# Determination of the biaxial strain in its plane yielding a specified band gap for TiPbI3Cl3 (single layer)

A band gap of 1.240 eV, within 0.008 eV, was sought for TiPbI3Cl3 (single layer) by varying the biaxial strain in its plane. All runs were performed with PW91 in GPAW. The structures used had been relaxed beforehand with PBEsol. Calculations can be performed only at the following settings: -1.6, -0.8, 0, +0.8 and +1.6 %.

The first run, at +1.6 %, gave 1.376 eV. Since the first run, at the outermost setting, gave too high a value, only one direction was left open. Accordingly, +0.8 % was examined next, and 1.335 eV was obtained.

A linear estimate from the last two runs places the target near −1.05 %. The run was made at −0.8 %, the closest setting available, and gave 1.257 eV. The change was in the correct direction but insufficient. A run at −1.6 %, further along, gave 1.216 eV. The search was concluded without success. Neighbouring settings −1.6 % and −0.8 % give results on either side of 1.240 eV, but outside the tolerance. A linear estimate puts the target at roughly −1.13 %, while the best available result is 1.257 eV, for −0.8 %.

A complete list of the runs, arranged in order of execution, is given in the following table.

| strain (%) | band gap (eV) |
|---|---|
| 1.6 | 1.376 |
| 0.8 | 1.335 |
| −0.8 | 1.257 |
| −1.6 | 1.216 |